Which of 9 crystals that contain oxygen has an elastic constant C12 of 76.2 GPa within 4.0 GPa? Elastic constant C12 is calculated one candidate at a time with PBEsol in VASP 6.6.1. The volume per atom of the candidates, from earlier calculations:

| candidate | structure | volume per atom (Å³) |
|---|---|---|
| YScAlInO6 | R3 | 11.38 |
| Na2GaH4ClO4 | P4/nmm | 12.05 |
| ZnIn2O4 | spinel | 12.73 |
| In2O | Pn-3m | 21.18 |
| Mg2Ga3InO8 | R-3m | 11.04 |
| GaBiTeO6 | P312 | 12.88 |
| LaAlO3 | R-3c | 10.79 |
| GaInBi2O6 | P-6m2 | 14.35 |
| MgZnAl4O8 | F-43m | 9.50 |

In earlier results for crystals that contain oxygen, volumes per atom and elastic constants C12 mostly move in opposite directions: a larger volume per atom usually means a lower elastic constant C12. This guides the choice.

Candidate 1 is MgZnAl4O8, with an elastic constant C12 of 155.7 GPa.

Above the target, so a larger volume per atom is tried next. GaInBi2O6, at 14.35 Å³, gives 126.9 GPa.

The result is too high, which points to a larger volume per atom. The next candidate is therefore In2O, with a volume per atom of 21.18 Å³, and it gives 48.5 GPa.

Search ended without a match after three runs. The results so far and the search rule place the wanted volume per atom between 14.35 Å³ and 21.18 Å³, but no untried candidate falls in that range. Closest result: In2O, with 48.5 GPa.